We want to find the biaxial strain in the (100) plane at which Pd5Pt3Ge8 (Pm) has a density of 10.519 g/cm³, give or take 0.009 g/cm³. To get there, we run PBE in VASP 6.6.1. Keep in mind that the choices are -0.5, 0, +0.5 and +1 %. We can't do a run at any other setting.

At 0 %, the result is 10.539 g/cm³. The value so far is too high, and we know that stretching a crystal usually lowers its density. That points us to +1 %, which gives 10.449 g/cm³. Somewhere between 0 % and +1 % is where we want to be. At +0.5 %, which lies in that range, we get 10.493 g/cm³. The target of 10.519 g/cm³ lies between the results for 0 % and +0.5 %, which are neighbouring settings, but neither one is within the tolerance. The closer of the two is 0 %, at 10.539 g/cm³. A straight line between the two results would hit the target at about +0.22 %.